We look among 10 crystals of three elements for one with a band gap of 1.760 eV, within 0.200 eV. The band gap is calculated with mBJ in VASP, one candidate after another. Before these calculations, the structures were relaxed with a different method, PBEsol.

The mean atomic mass of each candidate is already known and is listed in the table below.

```
candidate  structure  mean atomic mass (u)
HfSiC2        P6_3mc                    58
InAsO4        P3_121                    42
CuAsS2           R3m                    51
YOF             R-3m                    41
RbLiF2          C2/c                    33
SnCO4             C2                    32
GaIn3N4        P-43m                    59
ZrPbO4      I4_1/amd                    60
GaAlAs2         P3m1                    62
ZrHfO4          R-3m                    56
```

The search is guided by a trend seen in earlier results for crystals of three elements, namely that those with a higher mean atomic mass mostly have a smaller band gap. For ZrPbO4, the first candidate, the calculation yields 1.973 eV. The result lies above the target, and we therefore turn to a crystal with a higher mean atomic mass: GaAlAs2, whose mean atomic mass is 62 u. It gives 1.601 eV. With this value inside the tolerance, the search is complete after two runs, and this crystal is the one sought.